Which of the crystals of three elements has the wanted maximum zone-centre phonon frequency without LO shift

The task is to find, among 12 crystals of three elements, one whose maximum zone-centre phonon frequency without LO shift is 354.98 cm⁻¹, within 20.00 cm⁻¹. I calculate candidates one by one with PET-OMat-S in UPET.

We already have the bulk modulus for every candidate from earlier calculations. They are:

<table>
<tr><th>candidate</th><th>bulk modulus (GPa)</th></tr>
<tr><td>ZrNbCu2 (Pmma)</td><td>132</td></tr>
<tr><td>CoAuTe4 (P2_1/c)</td><td>64</td></tr>
<tr><td>LiMgSb (P6_3mc)</td><td>30</td></tr>
<tr><td>CaCo2O6 (P-31m)</td><td>100</td></tr>
<tr><td>Sn6BiAs3 (R-3m)</td><td>34</td></tr>
<tr><td>Cr2AsP (Pmn2_1)</td><td>106</td></tr>
<tr><td>Ba2CaN2 (I4/mmm)</td><td>39</td></tr>
<tr><td>Al5NiRu (R3m)</td><td>112</td></tr>
<tr><td>Mn2TeS (R3m)</td><td>26</td></tr>
<tr><td>Al3NiPt (P3m1)</td><td>140</td></tr>
<tr><td>HfMoN2 (P-3m1)</td><td>274</td></tr>
<tr><td>Si2SnC3 (P3m1)</td><td>169</td></tr>
</table>

The choice follows a trend from earlier results for crystals of three elements: a higher bulk modulus mostly comes with a higher maximum zone-centre phonon frequency without LO shift.

First comes LiMgSb. Its maximum zone-centre phonon frequency without LO shift is 267.19 cm⁻¹. The result falls short, so a crystal with a higher bulk modulus comes next. For CoAuTe4 (64 GPa) I get 192.12 cm⁻¹. With CoAuTe4, the result gets worse instead of better, so the bulk modulus does not settle everything. Since the result lies below the target, I pick ZrNbCu2, whose bulk modulus is higher at 132 GPa. It gives 254.66 cm⁻¹. Too low, so I move to a higher bulk modulus. Al3NiPt has 140 GPa and comes out at 370.39 cm⁻¹. It falls within the tolerance, so this crystal is the one, found after four runs.